### Looking through crystals that contain yttrium for a crystal with a given Debye temperature

We search 14 crystals that contain yttrium for one with a Debye temperature of 732.5 K to within 30.0 K, running PET-OMat-S calculations in UPET one candidate at a time.

For each candidate, the mean nearest-neighbour distance is known from earlier calculations and appears below.

| candidate | structure | mean nearest-neighbour distance (Å) |
|---|---|---|
| YZn2InSi2N6 | P1 | 1.87 |
| Lu5Y2GaN8 | P4/mmm | 2.32 |
| YSc3AlInN6 | Cm | 2.18 |
| YSc2AlN4 | Cm | 2.15 |
| YAl10InN12 | P-1 | 2.00 |
| YSc2Al3N6 | Cm | 2.10 |
| LaYRh2As2 | Imm2 | 2.66 |
| Y2MgNiAu | Cmmm | 2.83 |
| YAl4N5 | R-3m | 2.10 |
| Y2Se3 | Immm | 2.86 |
| Y2CN | R-3m | 2.48 |
| ErYCdAg | F-43m | 3.19 |
| Y2Pt2SiTe | R3m | 2.72 |
| Y2MgNiCu | Cmmm | 2.75 |

Among crystals that contain yttrium, a larger mean nearest-neighbour distance has mostly gone with a lower Debye temperature in earlier results, which helps us decide what to try.

For Y2MgNiCu, the first candidate, we obtain 269.8 K. The value falls short, so we look for a smaller mean nearest-neighbour distance. YAl10InN12 has 2.00 Å and gives 886.9 K. Drawing a straight line through the two latest results suggests a mean nearest-neighbour distance of about 2.19 Å. The closest remaining candidate is YSc3AlInN6 (2.18 Å), which gives 648.3 K. Too low. We move to YSc2Al3N6, whose mean nearest-neighbour distance is smaller at 2.10 Å, and get 718.1 K. With this result within the tolerance, we have found our crystal after four runs in total.